Determination of the strain along [111] under uniaxial stress that gives AlAs (zinc blende) a specified mean nearest-neighbour distance

The aim is to determine at which strain along [111] under uniaxial stress the mean nearest-neighbour distance of AlAs (zinc blende) reaches 2.4775 Å, within 0.0005 Å. This is addressed with calculations at the MACE-MPA-0 level in MACE. Calculations are available only at -1.5, -0.75, 0, +0.75 and +1.5 %.

At 0 %, the starting point, the calculation gives 2.4762 Å.
So far the result is too low. It is known that stretching a crystal usually moves its atoms apart. The search therefore moves to +0.75 %, and the result there is 2.4774 Å.
With this result inside the tolerance, the search is complete after two runs.